Which of 13 crystals that contain sulfur has a band gap of 1.20 eV, within 0.10 eV? The band gap is calculated with mBJ in VASP, one candidate at a time. Before these calculations, all structures had been relaxed with rev-vdW-DF2. Known for all candidates is the mean atomic mass, listed here:

<table>
<tr><th>candidate</th><th>mean atomic mass (u)</th></tr>
<tr><td>Sn4SeS3 (Imm2)</td><td>81.2</td></tr>
<tr><td>WMoTe3S (P3m1)</td><td>115.8</td></tr>
<tr><td>GeSnS2 (Pma2)</td><td>63.9</td></tr>
<tr><td>Sn3SO6 (P2_1/m)</td><td>48.4</td></tr>
<tr><td>GeSnS4 (P-3m1)</td><td>53.3</td></tr>
<tr><td>SnS (Cmcm)</td><td>75.4</td></tr>
<tr><td>Cd3SO6 (P2_1/m)</td><td>46.5</td></tr>
<tr><td>Pb3SO6 (P2_1/m)</td><td>75.0</td></tr>
<tr><td>Ge3SO6 (P2_1/m)</td><td>34.6</td></tr>
<tr><td>Pb8Se5S3 (Pm)</td><td>134.3</td></tr>
<tr><td>WMo3S8 (Imm2)</td><td>60.7</td></tr>
<tr><td>MoS2 (P6_3/mmc)</td><td>53.4</td></tr>
<tr><td>GeSnS2 (P4mm)</td><td>63.9</td></tr>
</table>

Earlier results for crystals that contain sulfur show that those with a higher mean atomic mass mostly have a smaller band gap, and this guides the choice.

First up is Sn4SeS3, with a result of 0.62 eV. That lies below the target. Choosing a lower mean atomic mass leads to GeSnS2 (Pma2), at 63.9 u, which gives 1.01 eV. A linear estimate puts the target near a mean atomic mass of 55.5 u, so MoS2, the nearest remaining at 53.4 u, comes next. The result is 1.13 eV. This crystal meets the target within the tolerance, which ends the search.